# Screening of crystals of three elements for a target mean nearest-neighbour distance

Of 14 crystals of three elements, one is sought whose mean nearest-neighbour distance comes to 2.05 Å, within 0.03 Å. Each candidate is calculated in turn with PET-OMat-S in UPET 0.3.1.

The mean atomic mass of the candidates, known in advance, is listed below.

```
candidate          mean atomic mass (u)
LaSbTe (P4/nmm)                     129
GeSn3O8 (P2)                         46
Al3Ga2Sb5 (Cm)                       83
AlInO3 (P6_3/mmc)                    38
TiSnO4 (P-42_1m)                     38
HfSn2N4 (Pm)                         67
Ga2Hg3Pt3 (Pm)                      166
V4GeS8 (F-43m)                       41
MnCuF4 (Cmmm)                        32
Sc4Al3N7 (Cm)                        26
CdSn2Cl6 (P-31m)                     63
Al4Ni5Cu (P4/mmm)                    46
Co2SiGe3 (Pn-3m)                     61
TmVO4 (I4_1/amd)                     47
```

For crystals of three elements, earlier results link a higher mean atomic mass to a larger mean nearest-neighbour distance in most cases. The choice of the next candidate follows this trend.

The search starts with TiSnO4, which gives 1.99 Å.

Since the value lies below the target, GeSn3O8 is chosen next for its higher mean atomic mass of 46 u. It yields 1.99 Å.

The value is too low. With a higher mean atomic mass of 47 u, TmVO4 is next and gives 1.83 Å.

The rule of thumb fails for TmVO4, whose result moved away from the target. The mean atomic mass does not settle the matter alone. Since the value lies below the target, HfSn2N4 is chosen next for its higher mean atomic mass of 67 u. It yields 2.05 Å.

This is the crystal that was looked for, and the search stops here.